Al2PN (P3m1): density against pressure

Al2PN (P3m1): vary pressure until the density is 3.05 g/cm³ (tolerance 0.01 g/cm³). Calculated with r2SCAN using VASP 6.6.1. Runs are available only at 0, 5, 10 and 15 GPa.

At 0 GPa: 2.75 g/cm³. Because pressure raises the density, a value that is too low calls for a step toward 10 GPa. Run at 10 GPa: 2.95 g/cm³.

From a linear fit to the last two runs, target near 15.0 GPa. Closest setting 15 GPa gives 3.04 g/cm³. The result is close enough to 3.05 g/cm³. Search ends.